The task is to find the pressure at which CaO (rock salt) has a lattice parameter a of 4.6392 Å, within 0.0090 Å. The calculations are carried out with PBEsol in VASP. The set of available settings is limited to 0, 4, 8, 12 and 16 GPa.

The first calculation is made at 0 GPa and gives 4.7760 Å. The current value is too high, and pressure usually shortens the lattice parameters. This points towards 8 GPa, where the result is 4.6808 Å. A linear estimate from the last two runs puts the target at about 11.5 GPa. The nearest setting we can use is 12 GPa, giving 4.6414 Å. The target of 4.6392 Å is met within the tolerance, and the search ends here.